At which thickness of a film with (110) faces does the minimum direct gap of SiO2 (I-42d) reach 3.71 eV, within 0.01 eV? Calculations with PBE in VASP 6.6.1 can answer this. Runs were possible at a fixed set of settings only. These were 7.1, 8.9, 10.7 and 12.5 Å.

We start at 7.1 Å. The result is 3.60 eV. With 8.9 Å, the value is 3.64 eV. This setting comes next because the first run, at one end of the range, gave a value that was too low. Only one side was left to try. This is closer, but not there yet. We push on to 10.7 Å and get 3.69 eV. Right direction, too small a step. At 12.5 Å, further on, the result is 3.72 eV. The value is within the tolerance. No further runs are needed.